Matching a target band gap across films with (010) faces

This search asks which of 15 films with (010) faces has a band gap of 1.13 eV, within 0.10 eV. We calculate the band gap with HSE06 in the unnamed code, one candidate at a time.

Earlier calculations give the mean nearest-neighbour distance of each candidate, listed below.

```
candidate,crystal structure,film,mean nearest-neighbour distance (Å)
MgHgS2(010),Cm,8.2 Å,2.421
ZnGaAgSe3(010),Cm,6.0 Å,2.416
Ga2In2Te5S(010),Cm,8.3 Å,2.555
MgVO3(010),Cmcm,20.3 Å,1.812
Sr2ZnBiP(010),P2_1/m,8.9 Å,2.598
SrAgBiSe3(010),P2_1/m,8.4 Å,2.717
Pb7Se2S5(010),C2/m,8.5 Å,2.742
YS2(010),C2/m,8.5 Å,2.463
HfO2(010),Pnma,9.9 Å,2.056
SrS3(010),Aea2,16.1 Å,2.298
CdGeN2(010),Pna2_1,6.9 Å,1.895
TaGaO4(010),P2/c,16.7 Å,1.903
CdSiN2(010),Pna2_1,10.0 Å,1.831
NbGaO4(010),P2/c,11.1 Å,1.880
Sc2TeS2(010),Immm,5.1 Å,2.536
```

This trend holds for films with (010) faces in earlier results: as the mean nearest-neighbour distance gets larger, the band gap mostly gets smaller. It guides which candidate comes next.

The first candidate is MgHgS2(010), with a band gap of 2.76 eV. To bring the value down, the next candidate is SrAgBiSe3(010), with a larger mean nearest-neighbour distance of 2.717 Å. It gives 2.02 eV. Since the value is too high, we move to a larger mean nearest-neighbour distance and calculate Pb7Se2S5(010) (2.742 Å), which yields 1.08 eV. The result falls within the tolerance of the target, so this crystal is the one sought, found after three runs.